The task is to identify, among 11 crystals that contain magnesium, a crystal whose band gap equals 8.8 eV within 0.2 eV. Calculations are performed with HSE06@PBE in GPAW 26.7.0 for one candidate at a time. The structures used here were not relaxed in the present calculations but had previously been relaxed with r2SCAN. The following table lists the mean atomic mass of each candidate, which is already known.

| candidate | structure | mean atomic mass (u) |
|---|---|---|
| MgAlGaO4 | Imma | 26.4 |
| MgZn2Se3 | P3m1 | 65.3 |
| MgHfAl2O6 | P4/mmm | 35.3 |
| MgF2 | fluorite | 20.8 |
| MgZn2Te2Se | Cm | 81.5 |
| MgGa2N2F2 | F-43m | 32.8 |
| Mg3Zn5Te8 | Pm | 88.8 |
| MgCdHg2Se4 | Pmm2 | 106.7 |
| MgGeSeC | Pmm2 | 47.0 |
| MgZnCdO3 | Cm | 41.7 |
| MgZn3Cd2O6 | Cm | 45.1 |

For crystals that contain magnesium, earlier results indicate that a higher mean atomic mass mostly comes with a smaller band gap, so the next candidate is picked accordingly. We begin with MgGa2N2F2, and the calculation gives 1.4 eV. The result is below the target, so we continue with MgF2, a candidate with a lower mean atomic mass (20.8 u), and obtain 8.7 eV. The search thus ends with MgF2, whose value of 8.7 eV meets the target within the tolerance. It took two runs.